Question: which of 14 crystals of space group Pmn2_1 has a density of 3.930 g/cm³, within 0.200 g/cm³? We calculate the density with MACE-MPA-0+D3(BJ) in MACE, one candidate at a time.

The table lists the known mean atomic mass of each candidate.

| candidate | mean atomic mass (u) |
|---|---|
| Sb2AsBr2Cl | 85.6 |
| GaAlSb2 | 85.1 |
| ScBN2 | 20.9 |
| GaInP2 | 61.6 |
| HfSnO4 | 60.2 |
| GaAlAs2 | 61.6 |
| Ga2SbP | 73.0 |
| AlGaS3 | 38.6 |
| GaAlP2 | 39.7 |
| GaAlN2 | 31.2 |
| WMoTe2SeS | 107.7 |
| Sb2SeSI2 | 101.4 |
| GaInSe2 | 85.6 |
| ZnBi2O6 | 64.4 |

Among crystals of space group Pmn2_1, a higher mean atomic mass has mostly gone with a higher density in earlier results, so the search uses that. The first crystal calculated is GaAlSb2. Result: 4.904 g/cm³. Above target. Next is Ga2SbP, with a lower mean atomic mass of 73.0 u. Result: 5.000 g/cm³. Ga2SbP went the wrong way, against the rule of thumb. The mean atomic mass does not decide everything. We continue. Since that is too high, we pick a crystal with a lower mean atomic mass, namely HfSnO4 at 60.2 u. It gives 8.017 g/cm³. The rule of thumb fails for HfSnO4: its result moves away from the target. The mean atomic mass is not the whole story, and we keep going. Since that is too high, we pick a crystal with a lower mean atomic mass, namely ScBN2 at 20.9 u. It gives 3.968 g/cm³. This is the crystal that was sought, with a value matching 3.930 g/cm³.